This section looks for a Debye temperature of 295.9 K among 9 crystals of two elements, with a tolerance of 10.0 K. Calculations use rev-vdW-DF2 in CP2K and are done one by one.

Earlier calculations provide the mean nearest-neighbour distance for all candidates. They are listed here.

```
candidate     structure  mean nearest-neighbour distance (Å)
GaIr3        Cu3Au type                                2.733
TaW                Cmmm                                2.782
Al2Cu      antifluorite                                2.505
SiSn        zinc blende                                2.634
Si3N4             I-43d                                1.755
RuBi2              Pnnm                                2.765
RbF           rock salt                                2.834
WSe2               Pa-3                                2.562
BaSe3            P4/mbm                                2.901
```

For crystals of two elements, a larger mean nearest-neighbour distance mostly goes with a lower Debye temperature. The choice of candidate follows this. The first candidate is SiSn. Its Debye temperature comes out at 315.1 K. Too high. Next is GaIr3, whose mean nearest-neighbour distance is larger at 2.733 Å. The result is 297.7 K. This crystal matches the target. No further candidates are needed.